Screening crystals that contain magnesium for a chosen Young's modulus

We seek a crystal among 14 crystals that contain magnesium with a Young's modulus of 81.74 GPa, within 8.00 GPa. The Young's modulus is computed for one candidate at a time. The calculations use PBEsol in the unnamed plane-wave code. The formation energy of every candidate is known from earlier calculations. It is shown below.

```
candidate      structure  formation energy (eV/atom)
MgZnO2             P-4m2                       -2.05
Mg4TiSiO8          F-43m                       -2.88
MgAg2SnTe3S           Cc                       -0.32
MgGa2Te4             I-4                       -0.44
MgAu2P              Cmcm                       -0.23
MgAg2SiSe4         I-42m                       -0.47
Mg3Be2CdTe6           Cm                       -0.55
MgCd5Se3S3          P3m1                       -0.71
MgSnAsP              R3m                       -0.25
BaMgGa            P4/nmm                       -0.33
Mg2ZnO3           P2_1/m                       -2.30
LiMgSb            P4/nmm                       -0.52
MgCdO2              P3m1                       -1.80
ThMg2        cubic Laves                        0.03
```

The choice rests on earlier results for crystals that contain magnesium. There, a higher formation energy mostly comes with a lower Young's modulus.

The first calculation is for MgAu2P. It yields 63.55 GPa. The value is too low. We choose MgAg2SiSe4, whose formation energy is lower, at -0.47 eV/atom. It returns 40.70 GPa. This result of MgAg2SiSe4 runs against the guide. So the formation energy is not the only thing that counts. We go on with the search. A lower formation energy should bring the value up, so MgCd5Se3S3 is chosen, with -0.71 eV/atom. Its result is 44.76 GPa. Too low. The next candidate needs a lower formation energy. We take MgCdO2, at -1.80 eV/atom. The result is 79.15 GPa. This crystal is the one we were looking for. The search ends.